The question is at which pressure the effective hole mass of MgTa2O6 (P4_2/mnm) reaches 1.818 mₑ, within 0.009 mₑ. We answer it with PBEsol calculations in VASP. Any run has to use one of 0, 4, 8, 12 and 16 GPa. Settings in between are not available.

At 0 GPa the result is 1.968 mₑ. The first run used an end of the available range and gave a value above the target. Only settings on one side remain, so 4 GPa is run next. It gives 1.910 mₑ. From the last two runs, a straight line gives about 10.3 GPa. Closest available is 12 GPa, which gives 1.824 mₑ. That is within the tolerance, so the search stops here.